**Determination of the biaxial strain in the (100) plane at which AlIn2N3 (Cmc2_1) reaches a specified band gap**

The aim is to determine the biaxial strain in the (100) plane for which AlIn2N3 (Cmc2_1) attains a band gap of 1.972 eV, within a tolerance of 0.006 eV. The calculations are carried out in VASP with HSE06. The crystal structures had been relaxed with PBE before these calculations were performed. Calculations are available only at the following settings: -2.4, -1.6, -0.8 and 0 %.

A first calculation at -1.6 % returns 2.009 eV.

The result lies above the target. To establish the direction of the trend, a second run is performed at 0 %, with the result 1.922 eV.

A straight line through the last two runs reaches the target at about -0.92 %. The nearest available setting is -0.8 %, which gives 1.972 eV.

This value meets the target of 1.972 eV within the tolerance, which concludes the search.